At which biaxial strain in the (001) plane does the in-plane stress of CrWN2 (Pmm2) reach 13.51 GPa, within 1.00 GPa? PBEsol calculations in Quantum ESPRESSO answer this. No setting other than -1.6, -0.8, +0.8 and +1.6 % can be run.

We start at -0.8 % and obtain -7.14 GPa. The current result is too low. Because more stretching needs more tensile stress, the step goes to +1.6 %. It gives 13.23 GPa. The result is close enough to 13.51 GPa, and the search ends here.